### Finding a suitable bulk modulus among crystals that contain tin

In this example we search 16 crystals that contain tin for one with a bulk modulus of 45.64 GPa, within 4.00 GPa. Each candidate's bulk modulus is calculated in turn with PET-MAD-S 1.6 in UPET 0.3.1. Earlier calculations give the volume per atom for every candidate, as shown here.

```
candidate      structure  volume per atom (Å³)
CdAg2SnSe2S2          P1                 26.52
Zr4Ge3Sn            P3m1                 22.23
SnS2               Fd-3m                 23.58
Zn2HgSn3P6         P-4m2                 23.58
NaSn3         Cu3Au type                 26.08
Si6GeSn               Cm                 22.11
Nb2VSn              Ama2                 17.50
Si3Ge2SnN8            Pm                 11.88
NaLiSn4As4          P2/m                 24.66
Si4Ge4SnPb3           P1                 26.62
ZnSnSe2             R-3m                 22.67
Sn2Pb3SeS4           R3m                 26.52
CuPdSnSb            P3m1                 19.70
AlCuSn              Fmmm                 17.47
ZrTi2SnS8           C2/m                 21.92
Lu6ZnSnC2         P4/mmm                 20.74
```

A helpful pattern from earlier results on crystals that contain tin is that a larger volume per atom usually comes with a lower bulk modulus. We follow it when choosing. The first candidate is ZnSnSe2. Its bulk modulus comes out as 63.15 GPa. Since the value is too high, we look for a larger volume per atom. NaLiSn4As4 has 24.66 Å³, and its result is 37.47 GPa. Since the value is too low, we look for a smaller volume per atom. SnS2 has 23.58 Å³, and its result is 47.21 GPa. This is close enough, so this crystal is our answer after three runs.